Selecting a crystal by effective hole mass from among crystals of space group R-3m

The aim is to find, among 13 crystals of space group R-3m, one with an effective hole mass of 2.10 mₑ within 0.05 mₑ. Candidates are calculated one by one using PBEsol in SIESTA 5.4.2. For reference, the table below lists the band gap of every candidate, taken from earlier calculations.

<table>
<tr><th>candidate</th><th>band gap (eV)</th></tr>
<tr><td>KN3</td><td>4.24</td></tr>
<tr><td>RbLuTe2</td><td>1.16</td></tr>
<tr><td>Li4ZnP2</td><td>0.72</td></tr>
<tr><td>SrCaO2</td><td>3.24</td></tr>
<tr><td>LiSbTe2</td><td>0.70</td></tr>
<tr><td>Li4HgP2</td><td>0.51</td></tr>
<tr><td>NaSbN2</td><td>1.29</td></tr>
<tr><td>Al4C3</td><td>1.19</td></tr>
<tr><td>RbLaS2</td><td>2.43</td></tr>
<tr><td>Ba2NCl</td><td>1.12</td></tr>
<tr><td>Hf5GeN8</td><td>0.57</td></tr>
<tr><td>Zr3Ge3N8</td><td>1.07</td></tr>
<tr><td>MgGeN2</td><td>2.08</td></tr>
</table>

Earlier results for crystals of space group R-3m show that those with a larger band gap mostly have a larger effective hole mass, and this guides the choice of the next candidate. First, Al4C3 is calculated, giving 0.74 mₑ. Since the value is too low, KN3 is tried next because of its larger band gap of 4.24 eV. Its result is 2.09 mₑ. As this falls within the tolerance, the search ends with this crystal after two runs.